The density of NiBiO3 (R3c) as a function of biaxial strain in the (0001) plane

The goal is a density of 9.337 g/cm³ for NiBiO3 (R3c), within 0.009 g/cm³. We vary the biaxial strain in the (0001) plane and calculate with PET-OMAD-S in UPET. Calculations are available only at -1, -0.5, 0, +0.5 and +1 %.

The first run, at 0 %, gives 9.432 g/cm³. The value so far is too high. Since stretching a crystal usually lowers its density, the next run uses +1 %. It gives 9.342 g/cm³. It matches the target of 9.337 g/cm³ within the tolerance. No further runs are needed.